The target is a mean nearest-neighbour distance of 2.5453 Å for VGa (Cmcm), with a tolerance of 0.0020 Å, and the setting to be varied is the biaxial strain in the (001) plane. The calculations are done with CHGNet 0.3.0 in the chgnet package. Only the settings -1.5, -0.75, 0, +0.75 and +1.5 % are available for the runs.

The first calculation, at 0 %, gives 2.5380 Å. So far the value is too low. Since stretching a crystal usually moves its atoms apart, the next setting should lie on the side that corrects this, and +1.5 % was chosen. It gave 2.5558 Å.

A straight line through the last two results reaches the target at about +0.62 %. The nearest available setting is +0.75 %, which gives 2.5501 Å. Between the neighbouring settings 0 % and +0.75 %, the result passes through the target of 2.5453 Å, but neither setting itself lies within the tolerance. A straight line between their results suggests the target would be reached at about +0.45 %. The closest actual result is that of +0.75 %, namely 2.5501 Å.

The following table gathers the runs described above and gives them in the order in which they were done.

| strain (%) | mean nearest-neighbour distance (Å) |
|---|---|
| 0 | 2.5380 |
| 1.5 | 2.5558 |
| 0.75 | 2.5501 |